# Finding the strain along [100] under uniaxial stress that gives Si9Ge (I-4m2) a chosen transverse strain

The question here is at which strain along [100] under uniaxial stress the transverse strain of Si9Ge (I-4m2) reaches 0.416 %, within 0.040 %. I answered it with Tersoff calculations in LAMMPS. Results can be computed for -1.6, -0.8, +0.8 and +1.6 %, but not for any other setting.

I started at -0.8 %. This gives 0.208 %. So far the result is too low. Since a crystal that is stretched in one direction usually shrinks across it, the next setting should be -1.6 %. The run with -1.6 % gives 0.424 %. This is within the tolerance. The search is complete. An interpolation between the runs gives about -1.570 % for exactly 0.416 %.